Finding the shear strain between [100] and [001] that gives Be2PtRu (P4/mmm) a chosen mean nearest-neighbour distance

This section searches for the shear strain between [100] and [001] that brings the mean nearest-neighbour distance of Be2PtRu (P4/mmm) to 2.3872 Å, to within 0.0010 Å, using PBEsol calculations in SIESTA. Only the settings 0, +1.2, +2.4 and +3.6 % are available for runs.

At 0 %, the first run yields 2.3963 Å. The search began at the edge of the available settings, where the result came out too high. This leaves one direction open, and the run with +1.2 % gives 2.3876 Å. The target, 2.3872 Å, is reached within the tolerance, so the search ends.